At what biaxial strain in its plane does the mean nearest-neighbour distance of MoSeS (single layer) come to 2.470 Å, within 0.002 Å? The runs below, done with r2SCAN in the unnamed code, answer this. I should say that runs are possible at 0, +1, +2 and +3 % and at nothing in between.

The first run was at +2 %, with a result of 2.467 Å. The value so far is too low. Since stretching a crystal usually moves its atoms apart, the next setting belongs on the side that corrects this, so I tried +3 %, which gives 2.475 Å. The two neighbouring settings +2 % and +3 % give results on either side of 2.470 Å, and neither is within the tolerance. The better of them is +2 %, with 2.467 Å. A straight line between the two results meets the target at about +2.4 %, which falls between the available settings.